Matching a target lattice parameter a in ZrTi3O8 (C2/m) by varying the pressure

For ZrTi3O8 (C2/m), a lattice parameter a of 9.0753 Å is wanted, within 0.0200 Å. The pressure that gives it is found from LDA calculations in VASP. Only the settings 0, 3, 6 and 12 GPa are available for runs.

At 3 GPa, a first value of 9.1387 Å is obtained. 6 GPa is chosen next. The reason is that the current value is too high and pressure usually shortens the lattice parameters. The run at 6 GPa gives 9.0749 Å. The result is close enough to 9.0753 Å, and the search is complete.